# Determination of the strain along [110] under uniaxial stress that sets the volume per atom of ZrNbO4 (P4/mmm)

This search looks for the strain along [110] under uniaxial stress that gives ZrNbO4 (P4/mmm) a volume per atom of 10.95 Å³, allowing 0.01 Å³. All runs are done in CP2K 2026.2 with PBE. The available settings are restricted to 0, +1.2, +2.4 and +3.6 %.

At +1.2 %, the first calculation yields 10.88 Å³. With the result too low, the search turns to the side indicated by physics: stretching a crystal usually gives it more volume. Accordingly, +2.4 % is run next and returns 10.95 Å³. The run at +2.4 % gives 10.95 Å³, which meets the target of 10.95 Å³. The search is complete after two runs.